## Biaxial strain in the (001) plane required for a target band gap in SrF2 (fluorite)

Which biaxial strain in the (001) plane brings the band gap of SrF2 (fluorite) to 6.49 eV, within 0.02 eV? LDA calculations in GPAW 26.7.0 are made at several settings to find out. Runs are available only at -1.5, 0, +1.5 and +3 %.

The run at +1.5 % comes first and gives 6.71 eV. Too high, but the direction is not yet known, so the next run is at +3 %. It gives 6.49 eV. After two runs, the setting +3 % gives 6.49 eV, which meets the target of 6.49 eV.